**Finding the biaxial strain in the (001) plane at which AgIO4 (I-42m) reaches a target density**

At which biaxial strain in the (001) plane does the density of AgIO4 (I-42m) come to 5.025 g/cm³, within 0.004 g/cm³? This was determined from PBE+D3(BJ) calculations in GPAW. Within this study, runs can be made at 0, +0.8, +1.6 and +2.4 % and at no other setting.

We started at +2.4 %, which gives 4.964 g/cm³. At this stage the result was too low. It is known that stretching a crystal usually lowers its density, so +0.8 % was chosen next, giving 5.022 g/cm³. The result agrees with the target of 5.025 g/cm³ within the tolerance, so the search stopped here.